To find at which strain along [100] under uniaxial stress the mean nearest-neighbour distance of KLaSn2O6 (P4/mmm) comes to 2.1750 Å, within 0.0008 Å, we ran calculations with r2SCAN in VASP. The available settings are limited to -2.4, -1.2, 0, +1.2 and +2.4 %, and no runs are possible between or beyond them.

The first run, at 0 %, gives 2.1858 Å. The value so far is too high. Since stretching a crystal usually moves its atoms apart, the next run moves to -2.4 %, which gives 2.1751 Å. This meets the tolerance, and no further runs are needed.